## Screening of crystals that contain nitrogen for a target density

From a set of 11 crystals that contain nitrogen, a crystal with a density of 3.8 g/cm³, within 0.5 g/cm³, is to be found by successive LDA calculations with the unnamed plane-wave code. For every candidate, the mean atomic mass is already available and is listed below.

```
candidate	structure	mean atomic mass (u)
GaN	zinc blende	42
GaAlN2	P-4m2	31
Si3N4	Fd-3m	20
MgIn2N2	R-3m	56
HfN	rock salt	96
Ga2AsN	Cm	57
MgPH6NO5	Pmn2_1	11
Ta8N9	F-43m	93
TaN	P-62m	97
ScAl3N4	P6_3mc	23
TaN	WC type	97
```

Among crystals that contain nitrogen, a higher density has mostly been found together with a higher mean atomic mass in earlier work. The selection is guided accordingly.

1. Calculation of the first candidate, GaN, gives 6.3 g/cm³.
2. The value exceeds the target, so a candidate with a lower mean atomic mass is chosen. For ScAl3N4 (23 u), 3.4 g/cm³ is obtained.

With this value, the target of 3.8 g/cm³ is reached, and this crystal was taken as the answer after two runs.